Our task is to find the biaxial strain in the (100) plane that brings the density of GaCuSe2 (Pmn2_1) to 5.40 g/cm³, within 0.01 g/cm³. Each trial is a calculation with PBEsol, run in SIESTA 5.4.2. Runs can only be made at -1, 0, +1 and +2 %.

Our first run is at 0 %. It yields 5.45 g/cm³. Here the result is too high. Since stretching a crystal usually lowers its density, we can tell where to look rather than guess. The next run uses +2 %, and it yields 5.34 g/cm³. A linear estimate from the last two runs puts the target at about +0.9 %. The closest setting we can use is +1 %, and it gives 5.39 g/cm³. We are now within the tolerance, and the search is complete.